# Searching crystals of space group Cm for a target Debye temperature

Which of 10 crystals of space group Cm had a Debye temperature of 350.03 K, within 9.00 K? To find out, we calculated the Debye temperature of one candidate at a time, using SevenNet-0 in SevenNet. The mean atomic mass of each candidate was known beforehand and is listed below.

| candidate | mean atomic mass (u) |
|---|---|
| Al2In3BP6 | 49.59 |
| Y2SiGeO7 | 35.50 |
| Hg5Te3Se2 | 154.37 |
| AlGaIn2O6 | 42.23 |
| MnFe2CoB2 | 41.20 |
| TaVCdO6 | 48.92 |
| Al3Ga2P4N | 35.83 |
| Al3GaSe6 | 62.45 |
| Al3InSn2O8 | 40.08 |
| AlGa2In3N6 | 49.58 |

Among crystals of space group Cm, a higher mean atomic mass had mostly gone together with a lower Debye temperature in earlier results. This pattern helped us decide which candidate to try. We began with Al3GaSe6 and obtained a Debye temperature of 260.99 K. This was too low, so next we chose a crystal with a lower mean atomic mass: Al3Ga2P4N, whose mean atomic mass is 35.83 u. It gave 416.93 K. A straight line through the last two results gave about 47.25 u for the mean atomic mass we needed. The closest candidate still available was TaVCdO6, at 48.92 u, and it gave 355.77 K. Since this matched the target of 350.03 K closely enough, we had found the crystal we wanted.